# Pressure needed for a given mean nearest-neighbour distance of ZnCd2S3 (Imm2)

For ZnCd2S3 (Imm2), the pressure is adjusted until the mean nearest-neighbour distance comes to 2.393 Å, within 0.003 Å. The mean nearest-neighbour distance is calculated with PET-OMat-S in UPET. Runs are available only at 0, 1.5, 3 and 6 GPa.

The search starts at 0 GPa. The result is 2.432 Å. The last result was too high. The next setting was chosen on the side indicated by a known effect. That effect is that pressure usually brings the atoms closer together. With 3 GPa, the value is 2.395 Å. This is within the tolerance of the target, so the search stops.